The task is to find, among 13 crystals of space group C2/m that contain oxygen, a crystal whose transverse speed of sound is 2.673 km/s to within 0.100 km/s. Each candidate is calculated separately using VASP 6.6.1 with r2SCAN. Earlier calculations already provide the volume per atom of each candidate. I list these values here.

```
candidate	volume per atom (Å³)
Sr6Si2SO	29.7
Y2Si2O7	13.0
MgV2O6	13.0
AgNbO3	14.2
MgVO2	9.6
TiO2	12.0
V2Cd2O7	14.2
SiO2	8.2
NbCuO3	13.7
Al2O3	9.4
MgTa2O6	12.4
Ca6Si2SO	24.4
GeO2	9.8
```

Among crystals of space group C2/m that contain oxygen, earlier results show that a larger volume per atom mostly goes with a lower transverse speed of sound. I let this guide which candidate to try.

1. The first calculation, for V2Cd2O7, gives 2.548 km/s.
2. The value is too low. So the next pick is NbCuO3, whose volume per atom is smaller, at 13.7 Å³. It gives 2.337 km/s.
3. For NbCuO3 the value moved the wrong way, contrary to what the rule of thumb suggests. So the volume per atom does not decide everything, and I carry on. Since the result is too low, I moved to MgTa2O6, whose volume per atom is smaller at 12.4 Å³. The result is 2.695 km/s.

This is the crystal I was looking for, so the search ends after three runs.